Using the unnamed code with rVV10, we search for the pressure giving H2C7S6 (P-1) a maximum zone-centre phonon frequency without LO shift of 3106 cm⁻¹, within 1 cm⁻¹. Runs can only be done at 0, 2, 4 and 6 GPa.

First, at 0 GPa: 3090 cm⁻¹. Starting from an extreme setting left just one direction open once the first value proved too low. Next in line is 4 GPa, which yields 3106 cm⁻¹. This lies within the tolerance of the target, so the search ends after two runs.